Using r2SCAN in the unnamed plane-wave code, we vary the biaxial strain in the (100) plane for BaTiO3 (P4mm) until its electronic permittivity comes to 5.534, within 0.008. We can run the calculations at -1, -0.5, 0, +0.5 and +1 %, and at no other settings.

The first run, at +0.5 %, gives 5.417. The value is below the target. Since one run gives no direction, we try -0.5 % next, which gives 5.495. A straight line through the last two runs reaches the target at about -1.00 %. The nearest available setting is -1 %, which gives 5.532. That is close enough to the target of 5.534, and the search stops.